TiO2 (I4_1/amd), band gap. Want 2.088 eV, within 0.005 eV. Will scan strain along [001] under uniaxial stress. PBE calculations in Quantum ESPRESSO. We can compute at -2.25, -1.5, -0.75 and 0 % and at no other settings.

At 0 % the value is 2.119 eV. Too high at the first run, which sat at the edge of the settings. So we can only go one way. The next run uses −0.75 %. Result: 2.088 eV. This meets the target of 2.088 eV. Done after two runs.